## Mg2ZnCdO4 (P4mm): the thickness of a film with (110) faces for a given band gap

This search looks for the thickness of a film with (110) faces that gives Mg2ZnCdO4 (P4mm) a band gap of 1.04 eV ± 0.02 eV. The runs are made with PBEsol in Quantum ESPRESSO. Results can be obtained at 4.4, 6.6, 8.8 and 11 Å only.

The search begins at 8.8 Å, which gives 1.22 eV. The value is too high. A single run gives no direction, so the next try is at 4.4 Å. The result is 1.47 eV. The direction was wrong, so the next run is at 11 Å, on the other side. It gives 1.05 eV. This matches the target of 1.04 eV within the tolerance. The search stops here.